The biaxial strain in the (111) plane is sought at which the volume per atom of CdSe (zinc blende) comes to 28.48 Å³, to within 0.04 Å³. Runs use PBEsol with VASP 6.6.1. The answer is limited to the computed settings, which are 0, +0.8, +1.6 and +2.4 %.

A first calculation at 0 % yields 28.23 Å³. The last result is too low. As stretching a crystal usually gives it more volume, the next candidate is +0.8 %, whose run gives 28.48 Å³. The run at +0.8 % gives 28.48 Å³, which meets the target of 28.48 Å³.